The aim was a shear modulus of 51.32 GPa for Ge (diamond), with a tolerance of 1.00 GPa, reached by varying the share of Ge replaced by Si. All runs were done in UPET at the PET-MAD-S 1.6 level. Runs were available for 0, 37.5, 50, 87.5 and 100 %, and only for these.

The search began at 100 %, which gave 56.00 GPa. Next came 50 %, which gave 47.44 GPa. It was chosen because the first run, made at an extreme setting, had given a value that was too high, leaving settings on one side only. The straight line through the last two points crossed the target at about 73 %. At 87.5 %, the nearest setting, the result was 54.11 GPa. The search ended without a setting within the tolerance. Settings 50 % and 87.5 %, which were neighbours, gave results on either side of 51.32 GPa. 87.5 % came closest with 54.11 GPa. Linear interpolation between them placed the target at about 72 %.